To find the biaxial strain in the (001) plane that brings the mean nearest-neighbour distance of Mo4SiGe7 (Pm) to 2.6095 Å (within 0.0020 Å), I ran a series of r2SCAN calculations with VASP 6.6.1. The choice is limited to 0, +1.5, +3 and +4.5 %, so any answer has to be one of those.

Starting at +4.5 %, the run gives 2.6219 Å. The value so far is too high. Since stretching a crystal usually moves its atoms apart, the next setting to try is +1.5 %, and that gives 2.5960 Å.

Drawing a straight line through the last two points puts the target near +3.1 %. The closest setting I can use is +3 %, and it gives 2.6104 Å. The run at +3 % gives 2.6104 Å, which meets the target of 2.6095 Å. In all, that was three runs.